## Which of the crystals that contain tin has the wanted density

The task is to find, among 11 crystals that contain tin, one with a density of 3.0 g/cm³ within 0.2 g/cm³. Each candidate is calculated in turn with r2SCAN in VASP. The table gives the known mean atomic mass of the candidates:

| candidate | structure | mean atomic mass (u) |
|---|---|---|
| Si3Sn4C | Pmm2 | 71.4 |
| In2CdSnAs3P | Cc | 89.6 |
| LiCdAuSn | F-43m | 108.8 |
| Sr3SnTe4 | Pm-3m | 111.5 |
| SiGe3Sn4 | P3m1 | 90.1 |
| CaIn2Sn | P4/mmm | 97.1 |
| CuAg11Sn4 | Fmm2 | 107.8 |
| Cs2SnF6 | Fm-3m | 55.4 |
| Ag8SnSe6 | Pmn2_1 | 97.0 |
| Li7Sn2 | Cmmm | 31.8 |
| SnSeS | P4/mbm | 76.6 |

Guide for the choice: in earlier results for crystals that contain tin, the density is mostly higher where the mean atomic mass is higher.

First comes Sr3SnTe4. Its density is 5.1 g/cm³.

Too high. Next is In2CdSnAs3P, chosen for its lower mean atomic mass of 89.6 u, and it gives 5.4 g/cm³.

The rule of thumb fails for In2CdSnAs3P, whose result moved away from the target. Since mean atomic mass does not settle it alone, the search goes on. Since the value is too high, the search moves to a lower mean atomic mass. The choice is Cs2SnF6 (55.4 u), which gives 4.3 g/cm³.

To bring the value down, Li7Sn2 is taken next, since its mean atomic mass is lower (31.8 u). The result is 3.0 g/cm³.

Here the crystal meets the target of 3.0 g/cm³, and no further candidates need checking.